## The volume per atom of CdHgTeS (P2) as a function of biaxial strain in the (100) plane, with a search for a target value

At which biaxial strain in the (100) plane does the volume per atom of CdHgTeS (P2) reach 27.85 Å³, within 0.07 Å³? I answer this with PET-OMat-S calculations in UPET. The available settings are -1.5, 0, +1.5 and +3 %, and I have no runs between them.

Starting at 0 %, I get 28.30 Å³. The value so far is too high. Since stretching a crystal usually gives it more volume, I moved to −1.5 %, which gave 27.86 Å³. This result is within the tolerance, which ends the search after two runs.